The aim is to find, among 14 crystals that contain tin, one with a maximum zone-centre phonon frequency without LO shift of 731.00 cm⁻¹ within 30.00 cm⁻¹. Candidates are calculated one at a time with SevenNet-0 in SevenNet. Earlier calculations give the bulk modulus of each candidate, listed below.

```
candidate           bulk modulus (GPa)
Sr2IrSnO6 (P4/mmm)               145.0
Li2CdSnS4 (I-42m)                 33.7
ZnHgSn2O6 (R3)                   120.2
Sn6Te5Se (C2/m)                   38.7
Zr2SiSnO8 (Pmmm)                 209.5
Si2Sn2Pb (R3m)                    47.6
HfSiGeSnO8 (I-4m2)               194.1
Si2GeSn3S12 (P1)                  21.1
CoAuSn8 (C222)                    51.7
Si7Sn3 (Imm2)                     64.8
NiCu5Sn2 (Pmm2)                  121.3
Si2Ge2Sn (Cm)                     56.6
Zn2SiSnO6 (R3)                   199.6
La4InSi4Sn (P4/m)                 60.0
```

Earlier results for crystals that contain tin show that those with a higher bulk modulus mostly have a higher maximum zone-centre phonon frequency without LO shift. This guides the choice of candidates. The search begins with Si2Ge2Sn. Its maximum zone-centre phonon frequency without LO shift is calculated as 393.80 cm⁻¹. The result falls short of the target, so the search turns to a higher bulk modulus. With NiCu5Sn2, whose bulk modulus is 121.3 GPa, the value is 209.41 cm⁻¹. With NiCu5Sn2, the value moved the wrong way, despite the guide. The bulk modulus does not account for everything, and further candidates are calculated. Since the result is too low, Zr2SiSnO8 is chosen next for its higher bulk modulus of 209.5 GPa. The result is 804.42 cm⁻¹. A straight line through the last two results puts the target at a bulk modulus of about 198.6 GPa. Of the candidates left, Zn2SiSnO6 comes nearest (199.6 GPa), and it gives 737.04 cm⁻¹. With the target at 731.00 cm⁻¹, this result is close enough, and the search concludes with this crystal.